Using PBE in VASP, runs on Sn (hcp) are made at several values of pressure until the density comes to 7.379 g/cm³, within 0.030 g/cm³. The accessible settings are limited to 0, 1.5, 3 and 4.5 GPa, and the answer is therefore confined to these values.

A first calculation was made at 0 GPa. It gave 7.115 g/cm³.

Given that pressure raises the density, a value that is too low indicates on which side the next setting should lie. Accordingly, 1.5 GPa was chosen and gave 7.362 g/cm³. This result falls within the accepted tolerance around the target of 7.379 g/cm³. No further setting was tested.